# The volume per atom of MgPbS2 (Pmmn) as a function of strain along [100] under uniaxial stress, and where it hits the target

Target: a volume per atom of 21.819 Å³ for MgPbS2 (Pmmn), with a tolerance of 0.020 Å³. The setting to vary is the strain along [100] under uniaxial stress, and the calculations use PBEsol in Quantum ESPRESSO. We can only run the calculations at -2, -1, 0, +1 and +2 %.

First setting: +2 %. Result: 21.920 Å³. The current value is too high. From physics, stretching a crystal usually gives it more volume. That points us to +1 %, and the run gives 21.827 Å³. That result is close enough to the target of 21.819 Å³, and we stop after two runs.